## Locating the pressure that yields a desired density for Ga2In4Sb3As3 (Amm2)

The aim is a density of 7.304 g/cm³ (tolerance 0.030 g/cm³) for Ga2In4Sb3As3 (Amm2), to be reached by varying the pressure. Calculations use PET-MAD-S 1.6 in UPET. The accessible settings are restricted to 0, 1.5, 3, 4.5 and 6 GPa.

At 3 GPa, the initial calculation yields 6.996 g/cm³.
4.5 GPa is chosen next because the value is too low and pressure raises the density. This run gives 7.161 g/cm³.
The last two results, joined by a straight line, meet the target at roughly 5.8 GPa. At 6 GPa, the nearest setting, the calculation yields 7.316 g/cm³.
The search is complete after three runs, since this value matches the target within the tolerance.

The complete sequence of runs is given in the table below.

```
pressure (GPa)  density (g/cm³)
3                         6.996
4.5                       7.161
6                         7.316
```